**Identification of a crystal with a target substitution energy among chlorine-doped crystals**

Calculations with MACE-MPA-0+D3(BJ) in MACE are used to search 11 chlorine-doped crystals for one with a substitution energy of 0.208 eV, within 0.050 eV. Only one candidate is calculated at a time.

Earlier calculations provide the change in volume per atom for every candidate, as given in the following table.

| candidate | crystal structure | defect | change in volume (%) |
|---|---|---|---|
| PtS2 | CdI2 type | Cl-doped, −0.8% biaxial strain in the (0001) plane, cell of 27 atoms | 0.09 |
| Sb2TeSe | P3m1 | Cl-doped, cell of 36 atoms | -0.21 |
| WSe2 | P6_3/mmc | Cl-doped, +4.5% biaxial strain in the (0001) plane, cell of 24 atoms | -0.10 |
| LaBr3 | P6_3/m | Cl-doped, cell of 24 atoms | -0.74 |
| Nb4Ag2O11 | R3c | Cl-doped, cell of 34 atoms | 3.66 |
| ZrHf2S6 | P-3m1 | Cl-doped, cell of 36 atoms | 0.52 |
| Zn2CdTeS2 | P3m1 | Cl-doped, cell of 36 atoms | 1.45 |
| Mo4TeSe5S2 | P3m1 | Cl-doped, cell of 36 atoms | 0.85 |
| ZnCdSeS | P3m1 | Cl-doped, cell of 32 atoms | 0.08 |
| Mo2Se3S | P3m1 | Cl-doped, cell of 24 atoms | 1.79 |
| ZnS | R3m | Cl-doped, cell of 24 atoms | 0.56 |

Earlier results for chlorine-doped crystals show a tendency for a larger change in volume per atom to go with a higher substitution energy, and this tendency guides the search.

1. The search is begun with Cl-doped Mo4TeSe5S2, for which 0.387 eV is obtained.
2. This is too high, so a crystal with a smaller change in volume per atom is taken next: Cl-doped ZnS, whose change in volume per atom is 0.56 %. It gives 0.221 eV.

The crystal sought has thus been found, after two runs.